At which biaxial strain in the (001) plane does the mean nearest-neighbour distance of W2MoSi6 (C222) reach 2.5781 Å, within 0.0020 Å? Calculations with PET-OMat-S in UPET answer this question. For this search, the permitted settings are -2, -1, 0, +1 and +2 % and no others.

The search begins at 0 %, which gives 2.5692 Å. The result falls short of the target. To find which way to move, a second run is made at +2 %, with 2.5514 Å. Drawing a straight line through the last two results puts the target near -1.0 %, so the next run is at -1 %. It gives 2.5787 Å. This lies within the tolerance, and the search ends here.

Below, the runs appear in the sequence in which they were carried out.

| strain (%) | mean nearest-neighbour distance (Å) |
|---|---|
| 0 | 2.5692 |
| 2 | 2.5514 |
| -1 | 2.5787 |